Search over biaxial strain in the (001) plane for a target mean nearest-neighbour distance in Hf2Ti3N5 (Immm)

Using VASP with PBEsol, we locate the biaxial strain in the (001) plane at which Hf2Ti3N5 (Immm) reaches a mean nearest-neighbour distance of 2.1169 Å to within 0.0020 Å. The available settings are limited to -1.6, -0.8, 0, +0.8 and +1.6 %.

At 0 %, the first calculation yields 2.1369 Å.
The current value is too high. Since stretching a crystal usually moves its atoms apart, the next run uses −1.6 % and gives 2.1177 Å.
The search therefore ends after two runs, since the result falls within the tolerance.